### Setting the mean nearest-neighbour distance of ZrSnPb2O6 (Pmm2) by variation of biaxial strain in the (001) plane

A search was made for the biaxial strain in the (001) plane that brought the mean nearest-neighbour distance of ZrSnPb2O6 (Pmm2) to 2.110 Å, within 0.001 Å, using calculations with r2SCAN in the unnamed plane-wave code. The calculations were restricted to -1, 0, +1 and +2 %, and no other settings were available.

At 0 %, the initial calculation yielded 2.105 Å. The current value was too low, and because stretching a crystal usually moves its atoms apart, the search turned to the side this implied. At +2 % the result was 2.115 Å. A linear estimate from the last two runs placed the target near +1.0 %. The run was made at the closest available setting, +1 %, and gave 2.110 Å. As this was within the tolerance, the search stopped at that point.